### Screening crystals of three elements for a chosen Debye temperature

Among 10 crystals of three elements, we are looking for one with a Debye temperature of 312 K, within 7 K. We compute the Debye temperature for one crystal after another, using EAM in LAMMPS.

From earlier calculations, we already know the volume per atom of each candidate:

| candidate | structure | volume per atom (Å³) |
|---|---|---|
| FeNi4Pt3 | I4/mmm | 11.983 |
| Co3Ni3Pt2 | P-4m2 | 11.650 |
| FeCo3Ni4 | P2/m | 11.064 |
| Co2NiAg | P4mm | 12.847 |
| TiCuAg2 | P3m1 | 16.343 |
| NiPt2W | P4/mmm | 14.495 |
| Co2PdPt | Pmmm | 12.967 |
| CoNi6Pt | Fm-3m | 11.129 |
| AlCu2Pt | P-3m1 | 13.208 |
| Al2CuAg2 | R3m | 15.964 |

Earlier results for crystals of three elements show that those with a larger volume per atom mostly have a lower Debye temperature, and we use this to guide the choice.

The first candidate is FeNi4Pt3, which gives 277 K. This is below the target. The next crystal is CoNi6Pt, whose volume per atom of 11.129 Å³ is smaller. It gives 388 K. A straight line through the two latest results crosses the target at a volume per atom of about 11.714 Å³. So we pick Co3Ni3Pt2, with 11.650 Å³, and get 316 K. This result is close enough to 312 K, which makes it the crystal we were after.